We look for the pressure that brings the minimum direct gap of SrZrAl2O6 (R32) to 3.654 eV, with a tolerance of 0.004 eV. The calculations use PBE as implemented in VASP 6.6.1. All calculations start from structures that had already been relaxed with PBEsol. The calculations are limited to a fixed set of settings, namely 0, 4, 8 and 16 GPa.

A first calculation at 16 GPa yields 3.748 eV. With the first run already at an end of the range and its value too high, there was just one direction left to go. Moving that way to 8 GPa gave 3.689 eV.

A linear estimate from the last two results puts the target near 3.3 GPa. We therefore run at 4 GPa, the closest available setting, and obtain 3.661 eV. Going the right way, but not yet far enough, we take the next run at 0 GPa and obtain 3.642 eV. The target of 3.654 eV falls in the gap between two neighbouring settings, 0 GPa and 4 GPa. Since neither result is within the tolerance, there is no setting to report. The best available is 4 GPa, which gives 3.661 eV, and a linear estimate between the two places the target at about 2.5 GPa.